We want the pressure at which HfSi5SnC5 (P3m1) has a lattice parameter a of 3.077 Å, give or take 0.005 Å. The runs below use PBEsol in VASP. For this one, runs can be done at 0, 5, 10 and 15 GPa and nowhere in between.

A first calculation at 0 GPa comes out at 3.152 Å. The value so far is too high. Since pressure usually shortens the lattice parameters, the next setting to try is 10 GPa, and that gives 3.093 Å. A straight line through the last two runs reaches the target at about 12.7 GPa. The nearest available setting is 15 GPa, which gives 3.067 Å. This is a case where the available settings are simply too coarse. The results for the neighbours 10 GPa and 15 GPa bracket 3.077 Å, but neither is within tolerance. The nearest is 15 GPa, at 3.067 Å. A straight-line interpolation between the two suggests about 13.1 GPa.